# Choosing the biaxial strain in the (001) plane for Cs3AuGe4 (Pmmn) to reach a set mean nearest-neighbour distance

For Cs3AuGe4 (Pmmn), the aim is a mean nearest-neighbour distance of 2.9689 Å within 0.0020 Å. The biaxial strain in the (001) plane is varied, and each setting is calculated with MACE-MPA-0+D3(BJ) in MACE 0.3.16. The calculations are restricted to the following settings: -1.2, 0, +1.2 and +2.4 %.

At 0 %, the starting point, the result is 2.9845 Å. With the value too high, the choice of the next setting follows from the fact that stretching a crystal usually moves its atoms apart. Accordingly, -1.2 % is tried next, and it yields 2.9691 Å. Since this matches the target of 2.9689 Å within the tolerance, no further runs are needed.